### Identification of a crystal of prescribed density of states near the Fermi level among films that contain titanium

A density of states near the Fermi level of 0.72 states/eV per atom, within 0.03 states/eV per atom, was sought among 12 films that contain titanium by calculating one candidate at a time with r2SCAN in the unnamed plane-wave code.

The candidates are listed below together with their mean nearest-neighbour distance, as determined in earlier calculations.

| candidate | crystal structure | film | mean nearest-neighbour distance (Å) |
|---|---|---|---|
| Ti2MoSi6(001) | C222 | 19.4 Å | 2.541 |
| TiWO4(010) | Cmmm | 10.3 Å | 1.931 |
| TiTaCN(11-20) | R3m | 9.2 Å | 2.089 |
| TiTaSi4(100) | Amm2 | 3.5 Å | 2.443 |
| TiNbMo2(010) | Imm2 | 8.9 Å | 2.625 |
| TiW(001) | P2_1/m | 10.3 Å | 2.615 |
| TiNb2N3(010) | Cmcm | 7.6 Å | 2.122 |
| TiTaC2(110) | P4/mmm | 13.3 Å | 2.151 |
| Ti2ZnSn(110) | Pmmm | 9.5 Å | 2.800 |
| HfTi5N6(100) | C2/m | 6.5 Å | 2.088 |
| Ti4Al3(0001) | P6_3/m | 11.2 Å | 2.726 |
| TiTaNbC3(11-20) | P3m1 | 6.2 Å | 2.083 |

In the search, use was made of the tendency, seen in earlier results for films that contain titanium, of a larger mean nearest-neighbour distance to go mostly with a higher density of states near the Fermi level.

For TiNbMo2(010), the first candidate, the calculation gave 1.00 states/eV per atom.

As the value exceeded the target, TiTaSi4(100), whose mean nearest-neighbour distance is smaller at 2.443 Å, was calculated next and gave 0.73 states/eV per atom.

This crystal was therefore identified as the one sought, after two runs.